This memo covers a search through 12 films with (001) faces that contain carbon for a density of states near the Fermi level of 0.32 states/eV per atom, with a tolerance of 0.01 states/eV per atom. I run PBE calculations in VASP on one candidate at a time. From earlier calculations I already have the mean nearest-neighbour distance of every candidate. They are listed here.

| candidate | crystal structure | film | mean nearest-neighbour distance (Å) |
|---|---|---|---|
| TiTa2C3(001) | Immm | 18.8 Å | 2.18 |
| La2SiC3(001) | – | 13 Å, Si at the surface | 1.89 |
| HfTaNbC3(001) | – | 10 Å, Nb at the surface | 2.21 |
| Ta2NbC3(001) | I4/mmm | 20.2 Å | 2.20 |
| NbC(001) | rock salt | 17.9 Å | 2.20 |
| HfTaWC3(001) | – | 10 Å, W at the surface | 2.19 |
| ZrHfC2(001) | – | 9 Å, Zr at the surface | 2.29 |
| Ta2Nb3C5(001) | – | 11 Å, Ta at the surface | 2.18 |
| Ta4Nb2V3C9(001) | – | 14 Å, Nb at the surface | 2.13 |
| Ta2VC3(001) | – | 14 Å, Ta at the surface | 2.14 |
| Zr2HfCN2(001) | Immm | 4.9 Å | 2.23 |
| HfNbC2(001) | – | 9 Å, Hf at the surface | 2.22 |

Earlier results for films with (001) faces that contain carbon show that those with a larger mean nearest-neighbour distance mostly have a lower density of states near the Fermi level. This relation guides the choice among the candidates.

The first calculation, for HfNbC2(001), gives a density of states near the Fermi level of 0.28 states/eV per atom.

Since the result is below the target, I picked a crystal with a smaller mean nearest-neighbour distance: TiTa2C3(001), at 2.18 Å. It gives 0.32 states/eV per atom.

This crystal meets the criterion, so I stopped after two runs.